We want to know at which biaxial strain in the (100) plane the maximum zone-centre phonon frequency without LO shift of HfSiSe (P4/nmm) comes to 324.9 cm⁻¹, give or take 0.8 cm⁻¹. The calculations were done with PBEsol in VASP. Keep in mind that we can run it at -1, 0, +1 and +2 %, and at no other setting.

At 0 %, the first calculation gave 334.2 cm⁻¹. This is above the target, but a single run doesn't show which way to move. A second run at +1 % gave 327.6 cm⁻¹.

That is an improvement, but not yet enough, so the next setting was +2 %, further in the same direction. It gave 324.8 cm⁻¹. That meets the target within the tolerance, so there was no need to go further. In all, the search used three runs. Between the runs, an interpolation puts exactly 324.9 cm⁻¹ at about +1.96 %.